**Search over biaxial strain in the (001) plane for a target volume per atom in Cs2CdPbCl6 (P4/mmm)**

The question addressed here is what biaxial strain in the (001) plane gives Cs2CdPbCl6 (P4/mmm) a volume per atom of 32.6 Å³, within 0.1 Å³. It is answered by a sequence of PET-MAD-S 1.6+D3(BJ) calculations in UPET. Calculations are available only at the following settings: -0.5, 0, +0.5 and +1 %.

The initial setting is 0 %, and the corresponding result is 32.3 Å³. So far the result is too low. It is known that stretching a crystal usually gives it more volume. The search therefore moves to +0.5 %, which yields 32.6 Å³. The deviation from the target is within the tolerance, and the search stops here.